Calculations with PBE in VASP 6.6.1 are used to track down the strain along [100] under uniaxial stress at which the volume per atom of BaZrAg2Te4 (Cmm2) comes to 35.872 Å³, allowing a margin of 0.010 Å³. Because runs can only be performed at 0, +1, +2 and +3 %, the question comes down to choosing among these settings.

To begin with, a run at +3 % gives 36.004 Å³.
So far the result is too high. Physics offers a guide here: stretching a crystal usually gives it more volume. Following that hint, the next run uses +1 % and yields 35.872 Å³.
This result is close enough to the target of 35.872 Å³, and the search stops.